## La4ZrSi2O12 (R-3): finding the biaxial strain in the (0001) plane that gives a chosen volume per atom

We want to find the biaxial strain in the (0001) plane at which La4ZrSi2O12 (R-3) has a volume per atom of 11.65 Å³, allowing a tolerance of 0.02 Å³. The calculations use PBEsol in VASP. The available settings for this search are -2.4, -1.6, -0.8 and 0 %, so the answer has to be taken from these alone.

A first calculation at -1.6 % gives a value of 11.43 Å³.

Because stretching a crystal usually gives it more volume, a result that is too low tells us which side of the range to try next. We therefore choose -0.8 % and obtain 11.54 Å³.

A straight line through the last two runs reaches the target at about 0.00 %. The nearest available setting is 0 %, which gives 11.65 Å³.

The search is therefore complete after three runs.